Selection from crystals that contain magnesium by effective electron mass

Which of 10 crystals that contain magnesium has an effective electron mass of 0.26 mₑ, within 0.02 mₑ? We calculate the effective electron mass one candidate at a time with LDA in VASP. Earlier calculations give the band gap of each candidate:

```
candidate           band gap (eV)
MgZnCdHgTe4 (I-4)            0.75
MgO (P4_2/mnm)               3.53
MgAl4CdO8 (F-43m)            3.75
MgZnSe2 (P6_3mc)             1.59
LaYMgO4 (I4mm)               2.63
MgZn2S3 (Cc)                 2.49
Mg2HfGeO6 (R3)               4.20
MgZn2O3 (I4/mmm)             1.73
MgCd2HgSe4 (I-42m)           0.57
MgSiAs2 (Pna2_1)             1.33
```

The choice of the next candidate follows a trend seen in earlier results for crystals that contain magnesium: a larger band gap mostly accompanies a larger effective electron mass.

Starting with MgCd2HgSe4, we obtain an effective electron mass of 0.06 mₑ. The result falls short of the target. We turn to MgZn2O3, whose band gap is larger at 1.73 eV, and obtain 0.25 mₑ. With the target of 0.26 mₑ met, this crystal is the one sought, found after two runs.